Which of 11 crystals that contain aluminium has a longitudinal speed of sound of 4.3 km/s, within 0.2 km/s? Each candidate is calculated in turn. The calculations use r2SCAN in the unnamed plane-wave code.

The volume per atom of every candidate is known from earlier calculations. It is listed below.

| candidate | structure | volume per atom (Å³) |
|---|---|---|
| ScZnAlO4 | Imma | 10.63 |
| TiTaAlRu | P4mm | 15.87 |
| Ti2AlRu | P4/mmm | 15.13 |
| Al4SbAsP2 | Pm | 23.19 |
| AlCuPt2 | I-4m2 | 14.01 |
| AlGaInSb3 | Cm | 31.03 |
| Al4Co3Ru | Im-3m | 11.83 |
| TaAlPb2O6 | Fm-3m | 12.07 |
| TiAlIr | I4mm | 14.86 |
| ScAl2GaO6 | R3 | 9.54 |
| Al2Ru | Pnma | 13.85 |

Earlier results for crystals that contain aluminium show a trend. Those with a larger volume per atom mostly have a lower longitudinal speed of sound. This guides the choice. The rule applies only to crystals that contain aluminium.

1. A first calculation for TiAlIr gives 5.4 km/s.
2. This lies above the target. The search moves to a larger volume per atom. The candidate is TiTaAlRu (15.87 Å³), and it gives 5.1 km/s.
3. The result is above the target. So a crystal with a larger volume per atom comes next: Al4SbAsP2, at 23.19 Å³. It yields 6.4 km/s.
4. With Al4SbAsP2, the result drifted away from the target. So the volume per atom is only a rough guide. The search goes on. Since the result is too high, the next candidate has a larger volume per atom. For AlGaInSb3 (31.03 Å³), we obtain 4.2 km/s.

This is the crystal sought. The search is complete.